At which biaxial strain in the (100) plane does the density of TaNbCo6 (P4/mmm) reach 10.74 g/cm³, within 0.03 g/cm³? This is answered with PBE calculations in VASP. The accessible settings are limited to -2.4, -1.2, 0, +1.2 and +2.4 %, and no intermediate values can be run.

The first run, at 0 %, gives 10.88 g/cm³. Because stretching a crystal usually lowers its density, a value that is too high indicates which side to search next. The choice is +1.2 %, giving 10.74 g/cm³. This meets the target of 10.74 g/cm³ within the tolerance, and no further runs are needed after two runs.